# Matching a desired effective electron mass among crystals that contain gallium

This search aims to find which of 13 crystals that contain gallium reaches an effective electron mass of 0.305 mₑ, to within 0.020 mₑ. The calculations use mBJ in VASP 6.6.1, one crystal after another. The structures themselves were not optimized in this step but had already been relaxed with PBE.

The table below gathers the minimum direct gap of each candidate, taken from earlier calculations.

| candidate | structure | minimum direct gap (eV) |
|---|---|---|
| Al6GaBAs8 | P-42m | 1.79 |
| AlGaBN3 | P3m1 | 4.08 |
| Ga6SbAs4P | R3 | 1.08 |
| Zn2Al3GaO8 | Cm | 3.76 |
| ScGaCu2O4 | P-3m1 | 2.24 |
| Sc2Al2GaN5 | C2/m | 2.44 |
| GaAuGeSe4 | I-4 | 1.22 |
| GaP | zinc blende | 2.72 |
| GaIn3O6 | R3 | 3.19 |
| YGa2N3 | Immm | 1.97 |
| Al2Ga2SnO8 | C2/m | 4.52 |
| Al2GaIn2N5 | Cm | 2.05 |
| Sr2TaGaO6 | I4/m | 5.24 |

Past results for crystals that contain gallium suggest that a larger minimum direct gap mostly comes with a larger effective electron mass. The search leans on that tendency when picking candidates. First in line is YGa2N3, with a calculated effective electron mass of 0.183 mₑ. The result falls short, which calls for a crystal with a larger minimum direct gap. The choice falls on Sc2Al2GaN5, at 2.44 eV, and the calculation gives 0.588 mₑ. A linear estimate places the target at a minimum direct gap of around 2.11 eV, so the next candidate is Al2GaIn2N5, whose minimum direct gap is 2.05 eV. It gives 0.232 mₑ. Following a straight line through the last two points leads to a minimum direct gap of about 2.13 eV. The best match left is ScGaCu2O4, with 2.24 eV, and the calculation returns 0.573 mₑ. The search closes here with nothing found. The results so far, read together with the rule that guided each choice, place the wanted minimum direct gap between 2.05 eV and 2.24 eV. No candidate left to try lies in that range, and the closest any result came was Al2GaIn2N5's 0.232 mₑ.